Matching a desired volume per atom within crystals of space group P4mm that contain copper

The aim is to identify, from 9 crystals of space group P4mm that contain copper, a crystal whose volume per atom equals 12.954 Å³ with a tolerance of 0.200 Å³. Candidates are calculated one after another with LDA in VASP.

The mean atomic mass, already known for every candidate, is listed below.

```
candidate   mean atomic mass (u)
AlCuO2                        31
Ti2CuPt                       89
CoNiCu2                       61
Na2Cu2TeSe                    63
TiNb2Cu6Pt                    81
Ti2CuAu                       89
TiAlCu2                       50
TiCu2Mo                       68
TiNb2CoCu6                    67
```

Among crystals of space group P4mm that contain copper, previous calculations show that a higher mean atomic mass generally accompanies a larger volume per atom. The selection is informed by this correlation.

We begin with Na2Cu2TeSe, for which the volume per atom is 19.392 Å³. With the value too high, a lower mean atomic mass is sought, and AlCuO2 (31 u) is selected. It returns 10.125 Å³. With the value too low, a higher mean atomic mass is sought, and TiAlCu2 (50 u) is selected. It returns 13.015 Å³. Agreement with 12.954 Å³ is achieved within the tolerance, identifying this crystal as the one sought.